At which strain along [010] under uniaxial stress does Al4Ni3 (C2/m) have a volume per atom of 13.996 Å³, within 0.005 Å³? The calculations below, done with PBEsol in VASP, answer this. The available settings for runs are -1, -0.5, 0, +0.5 and +1 %, and no others.

Run one, at +0.5 %: 14.041 Å³. The value so far is too high. Since stretching a crystal usually gives it more volume, the next run was 0 %, which gave 14.019 Å³. The linear estimate from the last two runs is about -0.52 %. The closest setting available is -0.5 %, giving 13.999 Å³. This meets the target of 13.996 Å³ within the tolerance, and the search stops after three runs.

All runs described above are listed below in the order they were made.

```
strain (%)  volume per atom (Å³)
0.5                       14.041
0                         14.019
-0.5                      13.999
```